**Screening of crystals that contain aluminium with respect to band gap**

A crystal with a band gap of 1.41 eV, within 0.20 eV, was searched for among 13 crystals that contain aluminium. To this end, the band gap was computed with VASP, using PBE0, for one candidate at a time. All calculations were performed on geometries previously relaxed with PBE.

Values of the mean atomic mass, available for all candidates beforehand, are collected below.

| candidate | structure | mean atomic mass (u) |
|---|---|---|
| AlIn2N3 | P3m1 | 49.8 |
| AlGaIn2As4 | Fmm2 | 78.3 |
| Al4As3P | Pc | 45.5 |
| AlGa3Sb4 | P3m1 | 90.4 |
| Al2GaBN4 | Pm | 23.8 |
| Al5BiSb4 | R3m | 83.1 |
| Al5BN6 | R32 | 19.1 |
| Al2Ga2AsP3 | Cm | 45.2 |
| Al4C3 | R-3m | 20.6 |
| YAlO3 | R32 | 32.8 |
| Al6Sb2As3P | Cm | 55.1 |
| Al2Ga3P5 | I-4m2 | 41.8 |
| Cr4AlCuS8 | F-43m | 39.6 |

The choice of the next candidate was based on earlier results for crystals that contain aluminium, according to which a higher mean atomic mass is mostly accompanied by a smaller band gap.

1. The first candidate was Al4C3, for which a band gap of 2.89 eV was obtained.
2. This result is too high, so a crystal with a higher mean atomic mass was chosen next: Cr4AlCuS8, whose mean atomic mass is 39.6 u. It gave 2.28 eV.
3. The value being above the target, the next candidate was AlIn2N3, which has a higher mean atomic mass (49.8 u). It gave 1.84 eV.
4. A straight line through the last two results put the target at a mean atomic mass of about 59.8 u. Of the candidates left, Al6Sb2As3P came nearest, at 55.1 u, and gave 2.48 eV.
5. Contrary to expectation, the value obtained for Al6Sb2As3P lies further from the target, showing that the mean atomic mass alone does not govern the outcome. The search was continued. Since the value exceeded the target, AlGaIn2As4, with a higher mean atomic mass of 78.3 u, was calculated next, yielding 1.56 eV.

This crystal matches the target of 1.41 eV within the tolerance and was accordingly taken as the result of the search.